Shear strain between [100] and [010] as a means of setting the band gap of GaAlSb2 (Cm)

We seek the shear strain between [100] and [010] at which the band gap of GaAlSb2 (Cm) equals 1.005 eV to within 0.010 eV. The calculations use HSE06@PBE as implemented in GPAW 26.7.0. All structures used here were relaxed beforehand with PBE. Runs are limited to 0, +2.25, +4.5 and +6.75 %, and no intermediate settings are available.

The first run, at 0 %, gives 1.069 eV. At the extreme setting used first, the value was too high. Settings on one side are therefore the only ones left, and +2.25 % was tried next. It gave 1.004 eV.

The deviation from the target is now within the tolerance. In all, two runs were made. From an interpolation between the runs, exactly 1.005 eV would lie near +2.22 %.